Biaxial strain in the (100) plane as a handle on the density of SrSnO3 (I4/mcm)

Here's the question: at which biaxial strain in the (100) plane does the density of SrSnO3 (I4/mcm) reach 6.47 g/cm³, to within 0.02 g/cm³? We answer it with PBEsol calculations in VASP. Before guessing, remember that the setting can only be -3, -1.5, 0, +1.5 and +3 %, because those are the runs we are able to do.

Our first run is at 0 %, and it returns 6.37 g/cm³.
So far the result is too low. We know that stretching a crystal usually lowers its density. That points us to -1.5 %, which comes out at 6.48 g/cm³.
Close enough to 6.47 g/cm³, and the search ends after two runs.
If we interpolate between the runs, we'd hit exactly 6.47 g/cm³ at roughly -1.36 %.